Selecting from crystals that contain boron by density

This search looks for a crystal with a density of 5.612 g/cm³, within 0.400 g/cm³, among 10 crystals that contain boron. The density is calculated with PBE+D3(BJ) in VASP, one candidate at a time.

Each candidate's mean atomic mass is available before the search starts. The values are as follows.

| candidate | structure | mean atomic mass (u) |
|---|---|---|
| HfB | rock salt | 95 |
| BN | P-3m1 | 12 |
| BN | P2_1/m | 12 |
| HfB2 | P6/mmm | 67 |
| Be2B | antifluorite | 10 |
| MgB2 | P6/mmm | 15 |
| BAs | P4/mmm | 43 |
| CaBeBC | P3m1 | 18 |
| TiB | zinc blende | 29 |
| BN | Cm | 12 |

In earlier results for crystals that contain boron, the mean atomic mass and the density mostly rise together. Candidates with a higher mean atomic mass are therefore expected to have a higher density. This guides the choice.

1. Candidate one is CaBeBC. It yields 2.541 g/cm³.
2. The result lies below the target. The search moves to a higher mean atomic mass. The next candidate is BAs, with 43 u. It yields 5.663 g/cm³.

This is the crystal the search was looking for. It was found after two runs.